Calculations with PET-OMat-S in UPET 0.3.1 are used to find the biaxial strain in the (11-20) plane at which the density of Ga2AsP (R3m) comes to 4.51 g/cm³, within 0.01 g/cm³. The available runs cover -1.5, -0.75, 0, +0.75 and +1.5 % and nothing in between.

At 0 %, the first calculation yields 4.57 g/cm³. The value so far is too high. Since stretching a crystal usually lowers its density, the next setting to try is +0.75 %, which gives 4.52 g/cm³. With 4.52 g/cm³ at +0.75 %, the target is reached, after two runs.